The question is simple: for which pressure does the band gap of SrTe (rock salt) come to 1.468 eV, within a margin of 0.010 eV? Calculations with PBEsol in VASP supply the answer. Any answer has to come from a short list, since runs are available at 0, 1, 2 and 4 GPa and nowhere in between.

A first calculation at 2 GPa comes out at 1.402 eV. This is below the target, but one run alone cannot say in which direction to move. A second run at 1 GPa gives 1.475 eV. That is within the tolerance, so the search stops here. Between the runs, an interpolation puts exactly 1.468 eV at about 1.10 GPa.